K2S2ClO4F (Pm): finding the strain along [100] under uniaxial stress that gives the wanted band gap

We want the band gap of K2S2ClO4F (Pm) to be 1.74 eV, give or take 0.01 eV. The setting we change is the strain along [100] under uniaxial stress. Each run is a PBEsol calculation in VASP 6.6.1. Pick from -3, -2, -1 and 0 %. Those are the only settings we can run.

At -3 %, the first run gives 1.66 eV. Since the first setting was at the end of the list and gave a value that is too low, the remaining settings all lie on one side. We take -2 %. The result is 1.70 eV.

Draw a straight line through the last two results. It hits the target near -1.0 %. We run at -1 %, the closest setting we have, and get 1.75 eV. That is within the tolerance, so the search stops here.

For reference, the table collects every run described so far. They appear in the order they were made.

```
strain (%)	band gap (eV)
-3	1.66
-2	1.70
-1	1.75
```